The aim is to establish the share of N replaced by Ge for which the distance to the site's neighbours of CuPN2 (I-42d) lies within 0.0300 Å of 1.6358 Å. To this end, runs at several settings were made with r2SCAN in the unnamed plane-wave code. The available settings are restricted to 0, 5, 12.5 and 25 %, and no intermediate values can be computed.

The initial run is made at 5 %. It gives 2.1745 Å.
The result lies above the target. To establish which way to move, a second run is made at 0 %, yielding 1.6479 Å.
The deviation from the target is within the tolerance, and the search ends here.